Among 13 crystals that contain zinc, one with a volume per atom of 13.109 Å³ within 0.500 Å³ is sought. The calculations use WC in SIESTA, one candidate at a time.

Each candidate comes with a known mean atomic mass, listed here.

| candidate | mean atomic mass (u) |
|---|---|
| ZnHgS2 (P-4m2) | 83 |
| ZnIn2O4 (spinel) | 51 |
| ZnCd3Te4 (P-43m) | 114 |
| ZnCdSnO4 (Imma) | 51 |
| MgZnGeO4 (Cm) | 32 |
| Zn2TeS (P3m1) | 73 |
| MgZn4CdO6 (R3) | 41 |
| TiZnO3 (R-3) | 32 |
| Zn2SiSnN4 (Pc) | 42 |
| ZnAu (CsCl type) | 131 |
| ZnGeAs2 (I-42d) | 72 |
| ZnHgSeS (P3m1) | 94 |
| ZnAg3 (Cu3Au type) | 97 |

For crystals that contain zinc, earlier results indicate that volume per atom is mostly larger where mean atomic mass is higher. The search uses this to pick candidates.

For the first candidate, ZnGeAs2, the volume per atom comes out at 22.793 Å³.

Too high. Next is MgZnGeO4, whose mean atomic mass of 32 u is lower, with a result of 11.970 Å³.

Since the result is too low, MgZn4CdO6 is chosen next for its higher mean atomic mass of 41 u, and it gives 12.411 Å³.

The value lies below the target. A candidate with a higher mean atomic mass is needed. ZnIn2O4, at 51 u, gives 12.909 Å³.

The search is complete after four runs, since this crystal meets the target.